## Which of the crystals that contain cobalt has the wanted density

We search 9 crystals that contain cobalt for a density of 13.172 g/cm³, with a tolerance of 0.100 g/cm³. Candidates are calculated one by one using PBEsol in VASP. Below, the candidates are listed with their known mean atomic mass.

| candidate | structure | mean atomic mass (u) |
|---|---|---|
| CoNiGe2 | Pmn2_1 | 65.7 |
| Fe2CoNi | P4mm | 57.3 |
| Co2NiCuSn2 | Immm | 79.6 |
| CoCu5 | P-3m1 | 62.8 |
| GaCo3 | P6_3/mmc | 61.6 |
| Co3Cu3Sb2 | Amm2 | 76.4 |
| Co2NiPt | Pmmm | 92.9 |
| CoRu | P3m1 | 80.0 |
| Co6Pd2SiGe3 | P3m1 | 67.7 |

For crystals that contain cobalt, earlier results link a higher mean atomic mass to a higher density in most cases. The choice of candidates follows this rule.

The search begins with CoNiGe2, which gives 8.467 g/cm³. Since the value is below the target, the next choice is CoRu, whose mean atomic mass is higher at 80.0 u. The result is 11.157 g/cm³. Drawing a straight line through the last two results gives a mean atomic mass of about 90.7 u for the target. Next, then, is Co2NiPt (92.9 u), with 13.165 g/cm³. The result matches the target of 13.172 g/cm³, so this is the crystal sought. The search ends after three runs.